Among 10 crystals that contain copper, I searched for one with a longitudinal speed of sound of 5.598 km/s, within 0.090 km/s. The calculations used MACE-MPA-0 in MACE, one candidate per run.

Each candidate's mean atomic mass is already available. I list them below.

| candidate | mean atomic mass (u) |
|---|---|
| HfCdCu2O4 (C2/m) | 60.2 |
| Hf2FeCuO6 (R3) | 57.2 |
| Ni4CuAgTe8 (F-43m) | 101.9 |
| CdCuO2 (R3m) | 52.0 |
| Al4Ni2CuIr (Pmm2) | 60.1 |
| TiCoCu2 (Pmmm) | 58.5 |
| Ni6Cu2AuSn3 (P-3m1) | 86.0 |
| Ni2CuO3 (Cmmm) | 38.2 |
| CdCu2SiTe3Se (Cm) | 91.2 |
| Ga2CuAgO4 (P-6m2) | 46.9 |

Earlier results for crystals that contain copper show that those with a higher mean atomic mass mostly have a lower longitudinal speed of sound. I used that to choose among the candidates. The search began with HfCdCu2O4. That gives 4.513 km/s. This falls short. Ni2CuO3 has a lower mean atomic mass, 38.2 u, so I tried it next. It gives 6.968 km/s. The last two results, on a straight line, reach the target at a mean atomic mass near 50.5 u. Among the candidates left, CdCuO2 is nearest with 52.0 u. It comes out at 4.516 km/s. A straight line through the last two points suggests a mean atomic mass of about 45.9 u. So I took Ga2CuAgO4, at 46.9 u, the closest remaining match. That gives 5.610 km/s. So this is the crystal that meets 5.598 km/s.